**Finding the strain along [001] under uniaxial stress that gives BaNiS2 (P4/nmm) a chosen mean nearest-neighbour distance**

At which strain along [001] under uniaxial stress does the mean nearest-neighbour distance of BaNiS2 (P4/nmm) reach 2.5230 Å, within 0.0009 Å? Calculations with PBE in VASP 6.6.1 answer this. Calculations are available only at -1, 0, +1 and +2 %.

The first run is made at +1 %. The result is 2.5280 Å.

So far the value was too high. The search moved to -1 % because stretching a crystal usually moves its atoms apart. This run gave 2.5145 Å.

A straight line through the last two runs reaches the target at about +0.3 %. The nearest available setting is 0 %. It gives 2.5225 Å.

This is within the tolerance, and the search ended.